Finding the right strain along [001] under uniaxial stress for a chosen uniaxial stress in MgF2 (rutile)

At which strain along [001] under uniaxial stress does the uniaxial stress of MgF2 (rutile) reach -3.20 GPa, within 0.30 GPa? Calculations with PBEsol in GPAW can answer this. Runs were possible at a fixed set of settings only. These were -2, -1, +1 and +2 %.

The first run is at +2 %. It gives 3.08 GPa. It is known that more stretching needs more tensile stress. With the value too high, the search turns to +1 %. The result there is 1.58 GPa.

A linear estimate from the last two results points to about -2.2 %. We run the closest setting, -2 %, and get -3.35 GPa. That is within the tolerance, and the search ends.

The following table gathers the runs described above, in the order they were done.

| strain (%) | uniaxial stress (GPa) |
|---|---|
| 2 | 3.08 |
| 1 | 1.58 |
| -2 | -3.35 |